Screening crystals of the CdI2 type for a chosen Drude plasma energy

Among 9 crystals of the CdI2 type, find one with a Drude plasma energy of 4.994 eV (tolerance 0.100 eV). Calculations: PBE+D3(BJ) in GPAW, one candidate per run. Earlier calculations give the Fermi velocity of each candidate:

| candidate | mean Fermi velocity (×10⁵ m/s) |
|---|---|
| TiSe2 | 4.178 |
| ZrTe2 | 5.347 |
| PtTe2 | 5.967 |
| IrTe2 | 6.096 |
| HfTe2 | 5.169 |
| NbS2 | 4.848 |
| TaSe2 | 5.702 |
| TiTe2 | 4.552 |
| PdTe2 | 6.820 |

The choice uses a trend from earlier results for crystals of the CdI2 type: where the Fermi velocity is higher, the Drude plasma energy is mostly higher too.

TaSe2 goes first and gives a Drude plasma energy of 4.627 eV. Too low. A higher Fermi velocity should help, so the next candidate is PtTe2, with a Fermi velocity of 5.967 ×10⁵ m/s. It gives 5.041 eV. So this one matches 4.994 eV, and the search ends here.